### Finding the pressure that gives LaYCo2Si2 (P4mm) a chosen mean nearest-neighbour distance

This example asks at which pressure the mean nearest-neighbour distance of LaYCo2Si2 (P4mm) equals 2.495 Å, to within 0.001 Å. We answer it by calculations in VASP with PBEsol. Calculations are available only at the following settings: 0, 2, 4 and 6 GPa.

Our starting point is 0 GPa, which gives 2.512 Å. The value so far is too high. Since pressure usually brings the atoms closer together, the next setting should lie on the side this indicates, so we try 2 GPa. It gives 2.503 Å. From a straight line through the two most recent results, the target lies at about 3.8 GPa. So the next run is at 4 GPa, the nearest available setting. It gives 2.494 Å. With this, the target of 2.495 Å is met within the tolerance, and the search is complete.